Volume per atom of AlGaCu2O4 (P2/m) as a function of pressure

The runs below seek the pressure at which AlGaCu2O4 (P2/m) has a volume per atom of 10.15 Å³, within 0.03 Å³. All of them were carried out with MACE-MPA-0+D3(BJ) in MACE. Calculations in this data set can be run only at 0, 2.5, 5, 7.5 and 10 GPa, and no intermediate settings are available.

A first calculation at 2.5 GPa returns 10.45 Å³. The result up to here was too high. Given that pressure lowers the volume per atom, the appropriate next setting was 5 GPa, and it gave 10.30 Å³.

According to a linear estimate based on the last two runs, the target is reached at about 7.5 GPa. The nearest available setting is 7.5 GPa, where the result is 10.16 Å³. This is within the tolerance of the target, so the search ended here after three runs.